# Choosing the pressure that gives C (diamond) a wanted bulk modulus

The task is to find the pressure that gives C (diamond) a bulk modulus of 483.51 GPa. The result may differ from the target by 2.00 GPa. Each run uses PBEsol in VASP. The only settings that can be computed are 0, 3, 6, 9 and 12 GPa.

The first setting tried is 0 GPa. The calculation gives 450.69 GPa. The first run was made at a setting at one end of the range, and its value was too low, so only settings on one side remain. The next run therefore uses 3 GPa, which gives 461.68 GPa. The last two runs define a straight line. That line meets the target at about 9.0 GPa. The next run is at the nearest available setting, 9 GPa, and gives 483.21 GPa. The result lies within the tolerance. The search took three runs in total.